**Screening crystals that contain selenium for a specified minimum direct gap**

Among 13 crystals that contain selenium, a minimum direct gap of 2.242 eV, within 0.080 eV, is sought. Each candidate is calculated in turn with r2SCAN in VASP.

For all candidates the mean atomic mass is known and listed below.

```
candidate	mean atomic mass (u)
AlAgSe2 (R-3m)	73
Ga2CuPSe2 (I-4m2)	65
Zn2Cd2TeSe3 (Cm)	90
Na2SeO4 (Fddd)	27
Zn2CdSnTe2Se2 (Cmm2)	97
Cd3Te2Se (Imm2)	112
Ge2PbSe3 (P-3m1)	98
LiYSeO (P3m1)	48
ZnCdSeS (Pmm2)	72
CuAgSe (Cmcm)	83
GaInCu2Se4 (I-4)	78
CdHgSeS (R3m)	106
LiPSe2 (C2/m)	49
```

Among crystals that contain selenium, those with a higher mean atomic mass have mostly had a smaller minimum direct gap in earlier results, and the search uses this.

Starting with Zn2Cd2TeSe3 gives a minimum direct gap of 0.829 eV. The value falls short of the target, so the next candidate has a lower mean atomic mass. Ga2CuPSe2, at 65 u, gives 0.556 eV. Against the rule of thumb, Ga2CuPSe2 moved the result away from the target. The mean atomic mass does not decide alone. Since the value is too low, we try Na2SeO4, whose mean atomic mass is lower at 27 u. The result is 4.344 eV. Drawing a straight line through the two most recent results points to a mean atomic mass of roughly 48 u. Among the candidates left, LiYSeO lies closest, at 48 u, and its calculation returned 2.256 eV. The result is within the tolerance. This crystal is the one sought, found after four runs.